The target is a volume per atom of 20.04 Å³ for SiO2 (P3_121), with a tolerance of 0.30 Å³. We vary the share of Si replaced by Ti and compute each setting with PBE in VASP. Runs are possible only at 0, 33.3, 66.7 and 100 %, and the search therefore stays within this set.

At 33.3 %, the first calculation yields 15.37 Å³. The result falls short of the target. We test 66.7 % to learn which way the value moves and get 17.93 Å³. A straight line through the last two runs reaches the target at about 94 %. The nearest available setting is 100 %, and it gives 20.16 Å³. This lies within the tolerance, and the search ends after three runs.